Which of these 8 crystals that contain indium has a density of 4.8 g/cm³, within 0.1 g/cm³? I calculated the density one candidate at a time with PBEsol in VASP.

Known mean atomic mass for all candidates:

| candidate | structure | mean atomic mass (u) |
|---|---|---|
| In3Si6N11 | P4bm | 33 |
| La6AlInN2 | Fm-3m | 100 |
| Li4In2CoAu | R3m | 64 |
| YInO3 | Pm | 50 |
| GaInCdSe4 | I-4 | 88 |
| Zr2InCoNi | Cmmm | 83 |
| Al3Ga2InP6 | Pm | 43 |
| Li3AlGaInO6 | Cm | 27 |

Earlier results for crystals that contain indium show that those with a higher mean atomic mass mostly have a higher density as well. That guides which candidate to try. Candidate 1 is GaInCdSe4, with a density of 5.5 g/cm³. The result is above the target, so the next candidate should have a lower mean atomic mass. Zr2InCoNi has 83 u and comes out at 8.3 g/cm³. With Zr2InCoNi, the result moved off target despite its mean atomic mass. The search goes on. Since the value was above the target, the search moved to a lower mean atomic mass with Li3AlGaInO6, at 27 u, which gave 4.9 g/cm³. Done. Li3AlGaInO6 comes out at 4.9 g/cm³, within range of 4.8 g/cm³. That took three runs.